Search among crystals that contain calcium for a set formation energy

This memo tracks a search over 9 crystals that contain calcium. Target formation energy: -0.4857 eV/atom, within 0.1000 eV/atom. Runs use r2SCAN in the unnamed plane-wave code, one crystal at a time. The mean atomic mass of each candidate is already known:

| candidate | structure | mean atomic mass (u) |
|---|---|---|
| SrCaZr2O6 | Fm-3m | 41 |
| Ca3NbVO8 | Cm | 30 |
| CaAgP | P-62m | 60 |
| CaCoNiGe2 | I-4m2 | 61 |
| CaMoO4 | I4_1/a | 33 |
| CaClF | P6_3/mmc | 32 |
| CaMgTi2P4 | P4/mmm | 36 |
| Ca4MgGe4Pb3 | P-43m | 91 |
| Ca2TaN3 | C2/m | 51 |

In earlier results for crystals that contain calcium, mean atomic mass and formation energy mostly rise together. A higher mean atomic mass points to a higher formation energy. The next candidate is picked on that basis. Ca2TaN3 is calculated first and gives -1.4518 eV/atom. Too low, so we look for a higher mean atomic mass. CaCoNiGe2 has 61 u. It gives -0.4933 eV/atom. This is the crystal that was looked for. The search ends after two runs.